ZrTiO4 (P-4m2): setting the density by pressure

For ZrTiO4 (P-4m2), runs with PBEsol in VASP search for the pressure that brings the density to 5.676 g/cm³, within 0.010 g/cm³. At settings other than 0, 2.5, 5 and 10 GPa, no runs can be done.

The search begins at 0 GPa, with a result of 5.403 g/cm³. It is known that pressure raises the density. With the current value too low, that points to 5 GPa, and the run there gives 5.546 g/cm³. Following a straight line through the last two runs leads to about 9.5 GPa. At 10 GPa, nearest to that, the result is 5.673 g/cm³. This falls within the tolerance, so the search for 5.676 g/cm³ ends with three runs.

All runs described above are listed below in the order in which they were made.

| pressure (GPa) | density (g/cm³) |
|---|---|
| 0 | 5.403 |
| 5 | 5.546 |
| 10 | 5.673 |